Among 14 crystals of space group I-42d, we look for a maximum atomic spin moment of 7.0 μB within 0.2 μB, running PBE+U calculations in VASP for one candidate at a time. The following table collects the volume per atom of the candidates from earlier calculations.

| candidate | volume per atom (Å³) |
|---|---|
| MnIr2F12 | 16.43 |
| MgV2F12 | 15.07 |
| GdGaBi2 | 28.55 |
| KCoO2 | 15.36 |
| NiP2F12 | 12.91 |
| Rb5VFe2O6 | 21.08 |
| CsRb4Fe3O6 | 21.34 |
| MnCr2F12 | 15.45 |
| EuGd2Se4 | 25.43 |
| Rb4KFe3O6 | 20.48 |
| Rb5MnFe2O6 | 21.01 |
| Rb5Mn2FeO6 | 21.22 |
| K5MnFe2O6 | 18.98 |
| Rb5CrFe2O6 | 21.01 |

The search relies on earlier results for crystals of space group I-42d, in which a larger volume per atom mostly comes with a larger maximum atomic spin moment.

We start with KCoO2, which gives 2.8 μB. To bring the value up, we take EuGd2Se4, a crystal with a larger volume per atom of 25.43 Å³. The result is 6.9 μB. This crystal meets the criterion, and the search closes.